# Selecting from crystals that contain carbon by Young's modulus

This section searches 13 crystals that contain carbon for a Young's modulus of 69 GPa, within 10 GPa. Each candidate is calculated in turn with SevenNet-0 in SevenNet 0.13.0.

Previous calculations provide the volume per atom of all candidates. The table below lists them.

\begin{tabular}{lr}
\hline
candidate & volume per atom (Å³) \\
\hline
Ti2VCN2 (P-3m1) & 9.633 \\
Co3PbC (Pm-3m) & 11.895 \\
ScGaCuC2 (P-4m2) & 13.374 \\
Si6Ge4SnC (Cm) & 20.228 \\
ThYNi4B4C2 (Cmmm) & 11.269 \\
MgPbB4C4 (P2/m) & 11.596 \\
CuAg2SeC3S2N3 (Cm) & 22.147 \\
Ti2CN (P4/mmm) & 9.854 \\
HfTaVC2 (R3m) & 12.800 \\
Ta2NbC3 (Immm) & 11.321 \\
SnC (zinc blende) & 16.443 \\
Ta3Nb2C5 (C2/m) & 11.331 \\
NbWC (P4/nmm) & 13.065 \\
\hline
\end{tabular}

Among crystals that contain carbon, a larger volume per atom mostly goes with a lower Young's modulus. The search uses this to pick candidates. The search starts with ThYNi4B4C2. The result is 153 GPa. Too high a value calls for a larger volume per atom. The next candidate is ScGaCuC2, at 13.374 Å³. The result is 107 GPa. A straight line through the last two results puts the target at a volume per atom of about 15.113 Å³. Among the remaining candidates, SnC comes nearest, at 16.443 Å³. It gives 191 GPa. SnC does not follow the rule of thumb. Its result lies further from the target. Clearly the volume per atom is not the whole story, and the search continues. Since the value is too high, the next candidate should have a larger volume per atom. We chose Si6Ge4SnC, with 20.228 Å³, and found 68 GPa. This value is close enough to the target. No further crystal is checked.